The maximum zone-centre phonon frequency without LO shift of crystals that contain antimony: a search for a target value

Here we search among crystals. There are 13 crystals that contain antimony to choose from. We want a maximum zone-centre phonon frequency without LO shift of 368.24 cm⁻¹ (within 8.00 cm⁻¹). Each calculation uses UPET 0.3.1 with PET-MAD-S 1.6+D3(BJ) and covers one candidate. To guide the choice, we use the mean atomic mass. It is known for all candidates, as listed below.

```
candidate	structure	mean atomic mass (u)
Sb4Te3S3	C2/m	96.6
Sb2Te2S	P3m1	106.2
Ga6SbAsP4	Pm	61.6
Ga3In2Sb5	I-4m2	104.8
Sb2Te3	R-3m	125.3
BiSbI6	P312	136.5
AlBSbN	P-6m2	43.4
Ga2InSb3	Imm2	103.3
Ga4SbAs2P	Cm	72.7
Sb2TeSe2	R-3m	105.8
InSb	zinc blende	118.3
Bi2Sb2Te5Se	R3m	137.8
CuBiSbCl	P3m1	107.4
```

We can use a trend seen in crystals that contain antimony. Those with a higher mean atomic mass mostly have a lower maximum zone-centre phonon frequency without LO shift.

Candidate one is AlBSbN, with a result of 947.27 cm⁻¹. Above the target, so the next candidate should have a higher mean atomic mass. InSb, at 118.3 u, gives 179.29 cm⁻¹. From a straight line through the last two results, we expect the target near a mean atomic mass of 99.9 u. Among those left, Sb4Te3S3 is nearest, with 96.6 u. There we get 245.32 cm⁻¹. A linear estimate gives a mean atomic mass of about 56.2 u. We choose Ga6SbAsP4, whose mean atomic mass of 61.6 u is the closest remaining. The calculation gives 372.07 cm⁻¹. We have found the crystal we were looking for. The search is over.